It is to be determined at which biaxial strain in the (0001) plane a maximum zone-centre phonon frequency without LO shift of 466 cm⁻¹ ± 1 cm⁻¹ is obtained for SiGe (P-3m1). PET-OMat-S calculations are run in UPET 0.3.1 for this. The runs are restricted to -2.4, -1.2, 0, +1.2 and +2.4 %.

The search is started at -2.4 %, where 493 cm⁻¹ results.

Too high a value was returned by the first run, made at an extreme setting. This left settings on a single side, of which 0 % was taken next. It gave 466 cm⁻¹. The result lies close enough to the target, and no further runs are needed. In total, two runs were made.